# A search over crystals of space group Pm for a given mean nearest-neighbour distance

We search 11 crystals of space group Pm for one whose mean nearest-neighbour distance equals 2.59 Å within 0.01 Å. Each candidate requires a calculation with r2SCAN+D3(BJ), carried out in VASP.

For all candidates, the mean atomic mass is known in advance:

| candidate | mean atomic mass (u) |
|---|---|
| W2As2IBr | 120.72 |
| HfSnTeS3 | 86.83 |
| GeSnSe2S2 | 68.90 |
| Ti2Te3Se3 | 89.43 |
| W2Mo2Te5S3 | 107.81 |
| InBi2SbTe6 | 142.01 |
| W2Te3S | 130.42 |
| ZrTiP2Cl2 | 45.32 |
| W4Te5Se3 | 134.19 |
| VSnSe2S2 | 65.29 |
| Nb2WMoSe4S4 | 75.81 |

Among crystals of space group Pm, a higher mean atomic mass has mostly been found together with a larger mean nearest-neighbour distance in earlier results. The search makes use of this. For VSnSe2S2, taken first, the result is 2.46 Å. This is too low, so a crystal with a higher mean atomic mass is chosen next: Ti2Te3Se3, with a mean atomic mass of 89.43 u. It gives 2.62 Å. The last two results indicate, by a linear estimate, a mean atomic mass of roughly 84.90 u. Among those left, HfSnTeS3 with 86.83 u is nearest, and its result is 2.60 Å. With this value the target of 2.59 Å is met within the tolerance, and this crystal is taken as the one sought.